**NiSi3P4 (I-42m): pressure needed for a given lattice parameter c**

Goal: find the pressure at which the lattice parameter c of NiSi3P4 (I-42m) reaches 10.3858 Å, within 0.0090 Å. Calculated with PBE in GPAW. We can compute at 0, 2, 4 and 6 GPa and at no other settings.

Initial setting 4 GPa. Got 10.3325 Å. The result is too low. From physics, pressure usually shortens the lattice parameters. So the search goes to 2 GPa. It gives 10.3893 Å. Close enough to 10.3858 Å. Search done after two runs. Interpolation puts exactly 10.3858 Å at roughly 2.12 GPa.